The goal is a longitudinal speed of sound of 4.244 km/s, within 0.100 km/s, among 11 crystals of space group P4/mmm. We calculate candidates one by one with PBEsol in Quantum ESPRESSO 7.5. We start from the mean nearest-neighbour distance of each candidate, which earlier calculations provide. These values appear in the table below.

| candidate | mean nearest-neighbour distance (Å) |
|---|---|
| LaYS2 | 2.822 |
| BaPbSe2 | 3.172 |
| NbCo2Ir | 2.609 |
| Cd3BN3 | 1.894 |
| Ca2MgAsN | 2.416 |
| GeSnS2 | 2.778 |
| Ba2TeS | 3.340 |
| K4TeSe | 3.353 |
| KNaH2 | 2.623 |
| NiPd | 2.590 |
| K2ClF | 2.947 |

Earlier results for crystals of space group P4/mmm show that those with a larger mean nearest-neighbour distance mostly have a lower longitudinal speed of sound. We use this to guide the choice. For NbCo2Ir, the first candidate, we get 6.187 km/s. We need a lower result, so we take K4TeSe, with a larger mean nearest-neighbour distance of 3.353 Å. The calculation gives 3.250 km/s. Fitting a straight line to the last two results gives about 3.101 Å for the mean nearest-neighbour distance. The closest candidate left is BaPbSe2 (3.172 Å), which yields 3.405 km/s. Since the value is too low, we try LaYS2, which has a smaller mean nearest-neighbour distance (2.822 Å). It gives 5.359 km/s. From the last two points, a straight line gave about 3.022 Å for the mean nearest-neighbour distance at the target. K2ClF, with 2.947 Å, was nearest among those left and gave 4.262 km/s. The search therefore ends with this crystal as the one we are looking for.